Crystals of three elements: selection by mean nearest-neighbour distance

The search covers 12 crystals of three elements, with the goal of a mean nearest-neighbour distance of 2.5607 Å to within 0.0200 Å. Candidates are calculated one by one with PBE as implemented in VASP. Before the search, the mean atomic mass of all candidates is known. The values are given below.

```
candidate,mean atomic mass (u)
TaWN2 (P-6m2),98
LiPSe2 (Cm),49
Ti4AlN3 (P6_3/mmc),33
Mn2CrCo (Pmm2),55
GaAsO4 (P3_121),35
RuWMo2 (Heusler),119
AlCo4Si (P-6m2),48
ZrTiGe2 (Pmma),71
ZrNbSi2 (Pmc2_1),60
CaSnO3 (cubic perovskite),41
Zn2CrFe (P4/mmm),60
AlGa3P4 (Amm2),45
```

In earlier results for crystals of three elements, those with a higher mean atomic mass mostly had a larger mean nearest-neighbour distance. The search relies on this trend when choosing candidates.

The first calculation is made for LiPSe2 and yields 2.3700 Å.

The result lies below the target, so the search turns to ZrTiGe2, whose mean atomic mass of 71 u is higher. Its calculated value is 2.7193 Å.

Because the last result is too high, the search moves to a crystal with a lower mean atomic mass, namely Mn2CrCo (55 u). The result is 2.4615 Å.

The value falls short of the target. The next choice is ZrNbSi2, which has a higher mean atomic mass of 60 u, and the calculation gives 2.5545 Å.

This crystal meets the target of 2.5607 Å within the tolerance, and the search ends after four runs.